# Selecting from indium-doped crystals that contain oxygen by substitution energy

Calculations with PET-OMat-S in UPET, done for one candidate at a time, are used to find which of 14 indium-doped crystals that contain oxygen has a substitution energy of 1.3 eV, within 0.3 eV. Earlier calculations give the following values of change in volume per atom for the candidates.

```
candidate	crystal structure	defect	change in volume (%)
MgZnGeSnO6	R3	In-doped, cell of 40 atoms	1.240
Sr2HfSnO6	I4/m	In-doped, cell of 40 atoms	0.815
MgZnO2	R-3m	In-doped, −1.6% biaxial strain in the (0001) plane, cell of 28 atoms	2.729
Sc2Si2O7	C2/m	In-doped, cell of 33 atoms	0.851
Al2CdSO3	R-3m	In-doped, cell of 28 atoms	0.485
TiRuO4	Cmmm	In-doped, cell of 24 atoms	3.240
GeO2	Pbcn	In-doped, cell of 24 atoms	5.149
MgTiO3	R3c	In-doped, cell of 40 atoms	2.650
ZnSnO3	R-3	In-doped, cell of 40 atoms	0.467
GeSnO4	Cmmm	In-doped, cell of 24 atoms	4.775
HfSi2SnO8	I-4m2	In-doped, cell of 36 atoms	4.391
GeSn3O8	P2	In-doped, cell of 24 atoms	1.372
MgZnCd2O4	P3m1	In-doped, cell of 32 atoms	0.082
CaPtB2O6	R-3	In-doped, cell of 40 atoms	1.883
```

Since earlier results for indium-doped crystals that contain oxygen show a higher substitution energy mostly where the change in volume per atom is larger, the candidates are chosen with this in mind. For In-doped Sr2HfSnO6, the first candidate, the result is 1.8 eV. For In-doped ZnSnO3, chosen for its smaller change in volume per atom of 0.467 % after a result that was too high, the calculation gives 1.4 eV. That is close enough to 1.3 eV, so the search stops after two runs.